Which of 10 crystals of four elements has an effective hole mass of 1.2 mₑ, within 0.1 mₑ? To find out, the effective hole mass was calculated for one candidate after another with revTPSS in VASP. Prior to the calculations reported here, each structure was relaxed with r2SCAN.

Earlier calculations give the band gap for every candidate, as shown in the following table.

```
candidate	band gap (eV)
Si2GeSnO8 (P3)	3.723
ZnIn4CdS8 (F-43m)	1.363
Rb2Au2I3Cl3 (P1)	0.388
Ti2SnPb3O9 (Cm)	2.393
LaHfNO2 (Pmma)	1.259
Lu2BeP2S (P-6m2)	0.906
Y2BeP2S (P-6m2)	1.037
BaZr2PbO6 (I-42m)	3.336
Ba3Hf2TiO9 (P-3m1)	2.730
SrGaBO4 (Pnma)	3.816
```

For crystals of four elements, earlier results suggest that a larger band gap usually goes with a larger effective hole mass. This trend helped to decide which candidate to try next. I began with Y2BeP2S, which gives 0.5 mₑ. Since the result is too low, I moved to Ti2SnPb3O9, whose band gap is larger at 2.393 eV, and this gives 0.6 mₑ. The result falls short of the target, so Si2GeSnO8 was chosen for its larger band gap (3.723 eV). It gives 2.5 mₑ. Based on a straight line through the last two results, the band gap needed is about 2.813 eV. The closest remaining candidate is Ba3Hf2TiO9 (2.730 eV), giving 1.2 mₑ. Since this is within the tolerance, the search ended here with the crystal that was being looked for, having needed four runs.